The goal is a crystal with an effective hole mass of 0.607 mₑ. A deviation of up to 0.040 mₑ is accepted. There are 10 crystals that contain carbon to choose from. We calculate them one by one with PBEsol in Quantum ESPRESSO. The table below gives the band gap of every candidate. These values come from earlier calculations.

```json
[
  {"candidate": "GeC", "structure": "R-3m", "band gap (eV)": 0.4},
  {"candidate": "CdCO3", "structure": "R-3c", "band gap (eV)": 2.8},
  {"candidate": "TiSi2C3", "structure": "I-4m2", "band gap (eV)": 0.8},
  {"candidate": "Si3SnC4", "structure": "P-43m", "band gap (eV)": 1.7},
  {"candidate": "SiC", "structure": "P-6m2", "band gap (eV)": 0.4},
  {"candidate": "TiSi3C4", "structure": "R3m", "band gap (eV)": 1.1},
  {"candidate": "SiCN2", "structure": "Pmn2_1", "band gap (eV)": 1.4},
  {"candidate": "BaCO3", "structure": "R3m", "band gap (eV)": 4.5},
  {"candidate": "BeSiCO", "structure": "Amm2", "band gap (eV)": 0.6},
  {"candidate": "Cs2Rb2CuIrC4", "structure": "P3m1", "band gap (eV)": 0.8}
]
```

The choice follows a trend seen in earlier results for crystals that contain carbon. Those with a larger band gap mostly have a larger effective hole mass. We start with SiCN2. The calculated effective hole mass is 0.542 mₑ. The value falls short of the target. A larger band gap is called for. Si3SnC4 has 1.7 eV and gives 0.598 mₑ. This crystal meets the target of 0.607 mₑ. No more candidates need testing.